Crystals of space group Cm screened by effective hole mass

The task is to find, among 13 crystals of space group Cm, one with an effective hole mass of 1.3 mₑ, within 0.1 mₑ. Candidates are calculated one after another with LDA in VASP. Before these calculations, all structures were relaxed with a different method, r2SCAN+D3(BJ). Earlier calculations provide the band gap of all candidates, listed here.

```
candidate   band gap (eV)
WMo2Te3Se3          0.740
W2MoTe3Se3          0.793
In3TeSeS            0.364
In8Se5S3            0.394
NbReMoS6            0.498
WMoSeS3             0.894
Ga4TeSe3            0.529
Mo2TeS3             0.746
Zr2SeS3             0.609
Zr2Se3S             0.334
Al8Se5S3            1.144
BiSbTe2Se           0.396
Sn2SeS3             0.599
```

We can use a trend from earlier results for crystals of space group Cm: those with a larger band gap mostly show a larger effective hole mass.

First, Zr2Se3S is calculated, with a result of 0.3 mₑ. The value is too low. W2MoTe3Se3, whose band gap is larger at 0.793 eV, comes next and gives 1.3 mₑ. This matches the target of 1.3 mₑ within the tolerance, so this crystal is the one we were looking for, found after two runs.